I looked for the share of Se replaced by S at which GeSe2 (Fdd2) has a band gap of 1.385 eV, within 0.050 eV. The runs used PBEsol in GPAW. The calculations can only be done at 0, 25, 41.7, 75 and 100 %, so those are the values to pick from.

I began with a run at 25 %. It came out at 1.535 eV.

The value was too high. With one point I didn't know the direction, so I tried 0 %. That gave 1.392 eV.

This lies within the tolerance of the target. The search took two runs.